**Finding the pressure at which RbAsF6 (R-3) reaches a target mean nearest-neighbour distance**

For RbAsF6 (R-3), where does the mean nearest-neighbour distance hit 1.911 Å, to within 0.002 Å, as we vary the pressure? We find out with PBE in GPAW 26.7.0. We're limited here, because the only settings available for a run are 0, 3, 6 and 12 GPa.

Our opening run at 0 GPa yields 1.930 Å.
What we have so far is too high. Physics helps here: pressure usually brings the atoms closer together. Following that, the next setting is 3 GPa, and it gives 1.928 Å.
The last step helped but fell short, so the next run is at 6 GPa, further along. It gives 1.912 Å.
That is close enough, and with three runs made the search is finished.